## Screening of crystals that contain cobalt by density of states near the Fermi level

Which of 11 crystals that contain cobalt has a density of states near the Fermi level of 0.56 states/eV per atom, within 0.04 states/eV per atom? The density of states near the Fermi level is calculated for one candidate at a time, with PBEsol in Quantum ESPRESSO.

The table lists the mean atomic mass of all candidates, known beforehand.

```
candidate	mean atomic mass (u)
Co3NiSi4 (R3)	43.5
Al6CoCu2Ag (P3m1)	45.6
Co2Ir (P-3m1)	103.4
Mg2Co3Pt3C2 (P-4m2)	83.5
Co2RhIr (R-3m)	103.2
Co2AgIr (Pmmm)	104.5
ZrCo2PbO6 (P4/mmm)	51.2
AlCo (R-3m)	43.0
Co2Ni (I4/mmm)	58.9
Fe2CoPt2Ru3 (Pmm2)	108.0
MnCo2Ge (Heusler)	61.4
```

The search relies on earlier results for crystals that contain cobalt. In these, the density of states near the Fermi level is mostly higher where the mean atomic mass is higher.

1. Co3NiSi4 is calculated first. It gives 0.39 states/eV per atom.
2. That is too low. Next comes a crystal with a higher mean atomic mass: ZrCo2PbO6, at 51.2 u. It gives 0.53 states/eV per atom.

This is the crystal that was looked for. The search ends here.